The strain normal to the plane of ZrTiH2 (Pmmm) depends on the biaxial strain in the (010) plane. We look for the biaxial strain in the (010) plane at which it equals 1.15 %, within 0.20 %. All runs use PBEsol in SIESTA 5.4.2. Runs are possible only at the settings -2, -1, +1 and +2 %.

Start with a run at -2 %. This gives 2.04 %. The value so far is too high. We know that a crystal that is stretched in a plane usually gets thinner across it. This tells us which side to search. The next setting is -1 %, and it gives 1.04 %. The result agrees with the target 1.15 % within the tolerance. We stop after two runs.